# Looking through crystals that contain bromine for a suitable formation energy

There are 11 crystals that contain bromine to choose from, and the one wanted has a formation energy of −1.350 eV/atom, to within 0.060 eV/atom. Its formation energy is found by calculations with PBEsol in GPAW 26.7.0, done for one candidate after another. The table below lists the mean nearest-neighbour distance of each candidate, taken from earlier calculations.

```
candidate    structure  mean nearest-neighbour distance (Å)
ZnCdAsBr           R3m                                 2.49
InCuBr4           R-3m                                 2.37
Cu2AuBr3          P3m1                                 2.43
CsHgBr3         P6_3mc                                 3.02
Zn2AsBr           P3m1                                 2.43
Rb2SrSnIBr5       Pmmm                                 3.13
InAgBr2            R3m                                 2.75
Fe2PBr            R-3m                                 2.33
CsNaPb2Br6      P4/mmm                                 3.16
Cs3MnBr5        I4/mcm                                 2.97
K2OsBr3Cl3        Fmm2                                 2.63
```

Among crystals that contain bromine, the formation energy has mostly been found to decrease as the mean nearest-neighbour distance becomes larger in earlier results, so this helped decide which candidate to try next.

The search starts with Cu2AuBr3, which gives −0.181 eV/atom. This is too high, so the next candidate has a larger mean nearest-neighbour distance: CsHgBr3, with 3.02 Å. It gives −1.175 eV/atom. A straight line through the two latest results points to a mean nearest-neighbour distance near 3.12 Å. The remaining candidate closest to this is Rb2SrSnIBr5 (3.13 Å). The calculation yields −1.613 eV/atom. At this point the search has to end. The results so far, read together with the rule we followed, point to a mean nearest-neighbour distance somewhere between 3.02 Å and 3.13 Å, but there is no candidate left to try in that interval. Of the three runs, the one for CsHgBr3 came nearest, giving −1.175 eV/atom.